## Search among crystals that contain tin for a given Debye temperature

Goal: which of 12 crystals that contain tin has a Debye temperature of 130 K, within 10 K? Debye temperature calculated one candidate at a time, with PET-MAD-S 1.6 in UPET. Each candidate already has a calculated volume per atom. The values are below.

```
candidate,structure,volume per atom (Å³)
Sn5PbC6,P3m1,16.45
Ag2SnBi,P-6m2,23.58
Cd2SnS3,P2_1/m,21.60
Si4SnC5,Cm,11.38
AuPdSnSb,P3m1,21.91
SnP,I4mm,22.37
GeSn,wurtzite,29.05
SnPb3Se4,Pm-3m,29.09
CdCu2SnSe2S2,C2,22.84
V5Sn,Cmmm,14.52
GeSn,NiAs type,24.54
Si10GeSn5,P2,24.49
```

We pick using a trend seen before in crystals that contain tin. Those with a larger volume per atom mostly have a lower Debye temperature. The trend is not assumed beyond crystals that contain tin.

Started with Cd2SnS3. Got 272 K.

Over target, so larger volume per atom next. Candidate GeSn (NiAs type), volume per atom 24.54 Å³. Result: 132 K.

This crystal is the one we wanted. Search done after two runs.